We wish to determine the share of Hf replaced by Zr for which HfC (rock salt) has a bulk modulus of 236.6 GPa, allowing a tolerance of 0.7 GPa. Each trial is a calculation with r2SCAN, carried out in the unnamed plane-wave code. The admissible settings for a run are 0, 25, 50, 75 and 100 %. No other values can be treated.

The calculation at 25 %, our starting point, gives 242.0 GPa. This is too high. With a single run the direction is not yet known, so a second run is made at 0 %. It gives 245.8 GPa. A linear estimate from the last two results places the target near 61 %. We therefore run at 50 %, the nearest setting available, and obtain 238.1 GPa.

The last step went in the right direction but not far enough, so we go further, to 100 %. This gives 230.9 GPa. Between 50 % and 100 % the target must be crossed. Accordingly we calculate at 75 % and find 234.6 GPa. No available setting meets the target of 236.6 GPa. It lies between the results for the neighbouring settings 50 % and 75 %, but both fall outside the tolerance. The nearest result is that for 50 %, namely 238.1 GPa, and linear interpolation places the target at about 61 %.

The runs described above are collected in the following table, in the order in which they were carried out.

```
share replaced (%)	bulk modulus (GPa)
25	242.0
0	245.8
50	238.1
100	230.9
75	234.6
```